## Finding the share of Zn replaced by Cd that gives MgZn3O4 (Pm) a chosen band gap

We want to find the share of Zn replaced by Cd at which MgZn3O4 (Pm) has a band gap of 0.399 eV, give or take 0.070 eV. To find it, we run WC calculations in SIESTA. The available settings are limited to 0, 16.7, 50 and 83.3 %.

At 16.7 %, the first calculation yields 1.015 eV. Since the value is too high and one run shows no direction, we add a run at 0 %. It comes out at 1.244 eV. Drawing a straight line through the last two results, we expect the target near 62 %. We take the closest available setting, 50 %, and get 0.602 eV. Still short of the target, though closer. Going further, to 83.3 %, we obtain 0.232 eV. Neither 50 % nor 83.3 %, which are neighbours among the settings, gives a result within the tolerance, although the target of 0.399 eV lies between their results. The closest is 83.3 %, with 0.232 eV. A straight line between the two points reaches the target at about 68 %.